**Searching crystals of space group Pm-3n for a target density**

Which of these 12 crystals of space group Pm-3n has a density of 6.038 g/cm³, within 0.500 g/cm³? We find out by running RPBE in VASP on one candidate at a time. The mean atomic mass is known for each crystal, and we list it below:

```
candidate,mean atomic mass (u)
V,51
Ge,73
Tl,204
Cu,64
Cs,133
Mn,55
Sn,119
Pt,195
Al,27
Mo,96
Ta,181
Nb,93
```

If we look at earlier results for crystals of space group Pm-3n, a higher mean atomic mass mostly comes with a higher density. We choose the next candidate with that in mind. The first candidate is Nb, which gives 8.167 g/cm³. Since we're above the target, we try Cu, with its lower mean atomic mass of 64 u. It gives 8.244 g/cm³. The result for Cu moves away from the target, against the rule of thumb, so mean atomic mass is not all that matters. We keep searching. Since we're above the target, we try Al, with its lower mean atomic mass of 27 u. It gives 2.603 g/cm³. A straight line through the last two results puts the target at a mean atomic mass of about 50 u. Of the crystals left, V comes nearest, at 51 u, and gives 6.016 g/cm³. Here we find it: this is the crystal we are after.